This section looks for the biaxial strain in the (001) plane at which the density of Sb4Te3Se3 (Cm) comes to 6.539 g/cm³ (to within 0.008 g/cm³). The calculations use LDA in CP2K. Only the settings -2.25, -1.5, -0.75 and 0 % are available for calculation.

We begin at 0 %, which gives 6.431 g/cm³.

The value so far is too low. Since stretching a crystal usually lowers its density, the next setting to try is -1.5 %, which gives 6.540 g/cm³.

This is within the tolerance of the target, and the search is complete.